The task is to find the biaxial strain in the (001) plane at which the c-axis Drude plasma energy of Sn (I4_1/amd) reaches 8.561 eV, within 0.010 eV. Calculations with r2SCAN in the unnamed code answer this. Calculations are available only at -1, 0, +1 and +2 %.

Run 1 is at 0 % and gives 8.516 eV.

This is below the target. A second point is needed to see the trend. At +1 % the value is 8.438 eV.

A linear estimate gives about −0.6 %. The run is made at −1 %, as close as the settings allow. The result is 8.564 eV.

The tolerance is met. The search took three runs in total.

All runs are collected in the following table. They appear in the order in which they were carried out.

| strain (%) | c-axis Drude plasma energy (eV) |
|---|---|
| 0 | 8.516 |
| 1 | 8.438 |
| −1 | 8.564 |